## Adjusting the band gap of NbVO5 (Pmn2_1) by varying the thickness of a film with (100) faces

The question is at which thickness of a film with (100) faces the band gap of NbVO5 (Pmn2_1) reaches 1.754 eV, within 0.030 eV. Calculations with PBE in Quantum ESPRESSO provide the answer. Only the settings 3.7, 5.6, 7.4 and 9.3 Å can be examined, as the runs are restricted to these values.

The value obtained at 5.6 Å, the starting point, is 2.249 eV.
The value is too high, but the direction of the required change is not yet known. A calculation at 3.7 Å gives 2.447 eV.
The last step went in the wrong direction, so the next calculation is made on the other side, at 7.4 Å. It gives 2.135 eV.
The previous step fell short of the target, so the setting was taken further, to 9.3 Å, where the value is 1.750 eV.
That result falls within the tolerance, which brought the search to an end.